This entry searches 10 crystals of space group P2/m that contain cobalt for one with a net spin moment per atom of 1.84 μB, within 0.03 μB. Each candidate is calculated in turn with PBE in FLEUR MaX-R8.1. All calculations start from structures that had already been relaxed with PBEsol. The table below lists the density of states near the Fermi level of each candidate, taken from earlier calculations.

```
candidate   DOS within 0.2 eV of the Fermi level (states/eV per atom)
Co4NiCu2Ru                                                      1.209
CoNi2Cu                                                         1.285
CoNiPt2                                                         1.208
Co4NiCu2Pt                                                      1.143
FeCoNiPt                                                        0.848
Co4NiCu2Ir                                                      1.178
CoCuPt2                                                         1.155
CoPd2Pt                                                         1.320
FeCo3                                                           0.987
CoNiPd2                                                         1.325
```

For crystals of space group P2/m that contain cobalt, earlier results point to a simple pattern: the density of states near the Fermi level and the net spin moment per atom tend to move in opposite directions. A higher density of states near the Fermi level mostly means a smaller net spin moment per atom, and the choice follows from that. First up is CoNi2Cu, with a result of 0.67 μB. That is too low, so the next candidate has a lower density of states near the Fermi level: FeCo3, with 0.987 states/eV per atom. It gives 1.82 μB. The result falls within the tolerance, so this crystal is the answer and no more candidates need checking.